# Screening of crystals of two elements for a target minimum direct gap

Which of 14 crystals of two elements has a minimum direct gap of 5.439 eV within 0.200 eV? Candidates are calculated one after the other with LAK in VASP. All calculations used geometries relaxed beforehand with r2SCAN.

Candidates and their known mean atomic masses:

| candidate | structure | mean atomic mass (u) |
|---|---|---|
| CuF | wurtzite | 41.3 |
| FeB2 | Pnma | 25.8 |
| AlN | rock salt | 20.5 |
| GeO2 | Pbcn | 34.9 |
| Si7Ge9 | Cm | 53.1 |
| Nb2O5 | P2/m | 38.0 |
| AlN | R3m | 20.5 |
| NbN | I4_1md | 53.5 |
| TiO2 | rutile | 26.6 |
| PbS | rock salt | 119.6 |
| SiO2 | I4/mmm | 20.0 |
| SiC | zinc blende | 20.0 |
| ZrSe2 | I4_1/amd | 83.1 |
| Si2Ge | C2/m | 42.9 |

Among crystals of two elements, a higher mean atomic mass has mostly been found together with a smaller minimum direct gap in earlier results. This trend is used to select candidates. For SiO2, the first candidate, the calculated minimum direct gap is 5.679 eV. Since the value is above the target, AlN (R3m) is chosen next for its higher mean atomic mass of 20.5 u. It yields 5.363 eV. This meets the target of 5.439 eV, so the search ends with this crystal after two runs.